# Ge2Bi2Te5 (Cm): biaxial strain in the (010) plane required for a target band gap

The aim is the biaxial strain in the (010) plane that brings the band gap of Ge2Bi2Te5 (Cm) to 0.20 eV, within 0.01 eV. Calculations with PBE in GPAW answer this. Calculations are available only at 0, +1, +2 and +3 %.

At +1 %, the first run yields 0.24 eV.

This exceeds the target, and a single point does not show which way to move. A run at 0 % gives 0.20 eV. This meets the target within tolerance, which ends the search.